## TiCrC2 (R-3m): adjusting strain along [0001] under uniaxial stress to reach a chosen maximum zone-centre phonon frequency without LO shift

The question here is which strain along [0001] under uniaxial stress gives TiCrC2 (R-3m) a maximum zone-centre phonon frequency without LO shift of 696.82 cm⁻¹, within 0.40 cm⁻¹. We calculate the maximum zone-centre phonon frequency without LO shift with PET-OMat-S, using UPET 0.3.1. Only the settings -3.6, -2.4, -1.2 and 0 % are open to us for calculations.

The first run, at 0 %, gives 691.51 cm⁻¹. I start at one end of the range, and the result falls short. This leaves settings on one side only. With −2.4 %, the value becomes 696.83 cm⁻¹. This lies within the tolerance of the target, so the search ends after two runs.